For CaC2 (I4/mmm), the density should be 2.281 g/cm³, within 0.010 g/cm³. Which pressure gives this? PBEsol calculations in CP2K 2026.2 are used to find out. We can run the calculation at 0, 2, 4, 6 and 8 GPa only.

The calculation at 4 GPa comes first. It gives 2.417 g/cm³. At this point the value is too high. The next setting follows from a known fact: pressure raises the density. So we take 2 GPa. This gives 2.350 g/cm³.

A linear estimate from the last two runs gives about -0.1 GPa. The closest setting we can use is 0 GPa. The result is 2.276 g/cm³. The value lies within the tolerance, so we stop.